The question here is at which thickness of a film with (110) faces the density of states near the Fermi level of AlRh (CsCl type) reaches 0.32 states/eV per atom, to within 0.01 states/eV per atom. We answer it with optB86b-vdW calculations in VASP. For the structures, we used geometries relaxed with PBE. Only the settings 4.2, 8.5, 12.7 and 17 Å are available for runs.

At 4.2 Å, the first value obtained is 0.58 states/eV per atom. The first setting tried sits at the edge of the range, and the result was too high. Only settings on one side are left to try. 12.7 Å comes next and yields 0.32 states/eV per atom. That is close enough to the target of 0.32 states/eV per atom, and the search stops after two runs.